### Screening crystals that contain selenium for a chosen minimum direct gap

Let us find, among 10 crystals that contain selenium, one whose minimum direct gap is 0.7 eV within 0.1 eV. We calculate the candidates one by one with HSE06 in VASP 6.6.1. Before these calculations, the crystal structures had been relaxed with r2SCAN. The candidates and their known mean atomic mass are as follows.

```
candidate,structure,mean atomic mass (u)
Zn6Te3Se2S,P3m1,80.42
Mg5TeSe4,I-4m2,56.50
AlGaCdSe4,I-4,75.00
AlCuSeS,P-4,50.39
ZnAlAsSe,R3m,61.56
IrSbSe,P2_13,130.98
SnPb5TeSe5,P3m1,139.76
ZnCd5Te4Se2,P3m1,107.98
Mg3ZnSe4,P-43m,56.77
MgTiSe3,R-3,61.82
```

This trend holds for crystals that contain selenium in earlier results: a higher mean atomic mass mostly comes with a smaller minimum direct gap. It helps us decide which candidate to try.

We start with IrSbSe, which gives 2.1 eV. That's above the target. Next is SnPb5TeSe5, whose mean atomic mass is higher at 139.76 u, and it gives 0.7 eV. The result is close enough, so the search can stop here with this crystal.